Solving for the biaxial strain in the (001) plane at which MgZn3Se3S (Pm) reaches a target density

Task: find the biaxial strain in the (001) plane that brings the density of MgZn3Se3S (Pm) to 4.60 g/cm³. The result may deviate by 0.01 g/cm³. We compute with LDA in VASP. We can run the calculation at -2, -1, 0, +1 and +2 %, and at no other setting.

The search begins at 0 %. This gives 4.67 g/cm³. The value so far is too high. We know that stretching a crystal usually lowers its density. The next setting is therefore +1 %. It gives 4.64 g/cm³.

From the last two runs, a straight line gives about +2.3 %. We take +2 %, the nearest setting. It returns 4.61 g/cm³. This is within the tolerance. The search ends.